Here is how I found the biaxial strain in the (100) plane at which Sr3ZrHfTiO9 (Amm2) has a band gap of 2.584 eV, to within 0.006 eV. All runs were done with LDA in VASP 6.6.1. Runs are possible only at -1.5, -0.75, 0, +0.75 and +1.5 %, so that is the set of settings to choose from.

The first setting was -1.5 %, with a result of 2.616 eV. Because the run at the end of the range already gave too high a value, the remaining candidates all lay on one side of it. Of those, -0.75 % was next, and it gave 2.585 eV. Since this lies within the tolerance, the search was complete after two runs.